### Dependence of the mean nearest-neighbour distance of AlNi (CsCl type) on pressure

For AlNi (CsCl type), the pressure is sought at which the mean nearest-neighbour distance comes to 2.4926 Å, with a tolerance of 0.0030 Å. The runs are PBE calculations performed in VASP. Only the settings 0, 3, 6, 9 and 12 GPa are accessible to the calculations.

At 9 GPa, the first calculation yields 2.4636 Å. The current value is too low. It is known that pressure usually brings the atoms closer together. The search therefore moves to 6 GPa, which yields 2.4766 Å.

Linear estimation from the last two results places the target near 2.3 GPa. The closest setting available is 3 GPa, where the value is 2.4906 Å. With this result inside the tolerance, the search ends.